We now ask at which biaxial strain in the (001) plane the in-plane stress of CdTe (zinc blende) reaches 0.30 GPa, to within 0.06 GPa, and we answer this with calculations using r2SCAN in VASP. The only settings at which we can run the calculation are -1.5, -0.75, +0.75 and +1.5 %.

At -1.5 %, the first calculation gives a value of -0.61 GPa.

So far the result is too low. Physics tells us that more stretching needs more tensile stress, and following that hint we move to +0.75 %, where the value comes out at 0.29 GPa.

This meets the target of 0.30 GPa within the tolerance, which brings the search to an end.